Which of the crystals with the rock-salt structure reaches a target lattice parameter a

Which of 14 crystals with the rock-salt structure has a lattice parameter a of 4.32 Å, within 0.08 Å? The lattice parameter a is calculated for one candidate at a time, with PBEsol in VASP 6.6.1. The table below lists the mean atomic mass of each candidate, which is already known.

| candidate | mean atomic mass (u) |
|---|---|
| HF | 10.0 |
| SnS | 75.4 |
| YN | 51.5 |
| LaTe | 133.3 |
| GaP | 50.3 |
| AgBr | 93.9 |
| AlCu | 45.3 |
| HgS | 116.3 |
| ZnO | 40.7 |
| WSn | 151.3 |
| AlCl | 31.2 |
| TiC | 29.9 |
| BiTe | 168.3 |
| YSe | 83.9 |

Among crystals with the rock-salt structure, a higher mean atomic mass mostly goes with a larger lattice parameter a, according to earlier results. The search uses this to choose the next candidate.

The first candidate is SnS, and its lattice parameter a comes out as 5.75 Å.

Too high. A lower mean atomic mass should help, so HF (10.0 u) comes next and yields 3.44 Å.

Next comes AlCl, whose mean atomic mass of 31.2 u is closest to the linear estimate of 34.9 u. Its result is 5.93 Å.

A linear estimate based on the last two results points to a mean atomic mass of about 17.5 u, and TiC, the nearest remaining candidate at 29.9 u, yields 4.29 Å.

This crystal is the one that was looked for, and the search ends here.